Sought: the share of N replaced by P that gives BN (single layer) a mean nearest-neighbour distance of 1.460 Å, within 0.007 Å. All runs were made with PBEsol in VASP 6.6.1. No settings other than 0, 16.7, 50, 83.3 and 100 % were considered in the calculations.

At 50 %, the first run yields 1.558 Å. As the value is too high and a single run gives no direction, a further run at 100 % is required. It gives 1.848 Å. The direction of the last step proved wrong, and the setting is changed to 16.7 %, on the other side. This gives 1.479 Å. The last step went the right way but not far enough, so 0 %, further on, is taken next. It gives 1.446 Å. Between the neighbouring settings 0 % and 16.7 % the result passes through the target 1.460 Å, but neither setting gives a value within the tolerance. A straight line through the two results meets the target at about 7 %. The closer setting is 0 %, with 1.446 Å.